### Finding the biaxial strain in the (0001) plane that gives Zr2Ti5C3N4 (R3m) a prescribed mean nearest-neighbour distance

The question to be answered is at which biaxial strain in the (0001) plane the mean nearest-neighbour distance of Zr2Ti5C3N4 (R3m) reaches 2.178 Å, within 0.002 Å. It is answered by calculations with PBEsol in Quantum ESPRESSO 7.5. Only a limited set of settings is available for the calculations, namely -1.2, 0, +1.2 and +2.4 %.

At 0 %, the calculation yields 2.153 Å. It is known that stretching a crystal usually moves its atoms apart. With the current value too low, the setting is therefore moved to +1.2 %, and 2.166 Å is obtained.

A straight line through the last two runs reaches the target at about +2.3 %. The nearest available setting is +2.4 %, which gives 2.179 Å. The target of 2.178 Å is thus met within the tolerance, and the search is complete after three runs.